**What pressure gives Al3As2P (P3m1) the wanted change in volume per atom**

Aim of these runs: find the pressure at which the change in volume per atom of Al3As2P (P3m1) comes to -3.6 % within 0.2 %. Method: PBEsol, program: VASP. The settings available to me are 1, 2, 3 and 4 GPa, and no others.

Run 1, at 4 GPa, gives -4.6 %. My first run was at one end of the range of settings, and its value came out too low. That leaves only settings on one side, so I ran 2 GPa next. It gives -2.4 %.

Taking the last two points as a straight line puts the target at roughly 3.1 GPa, so I go to 3 GPa, the nearest setting. It gives -3.6 %. That is inside the tolerance, and I need no further runs.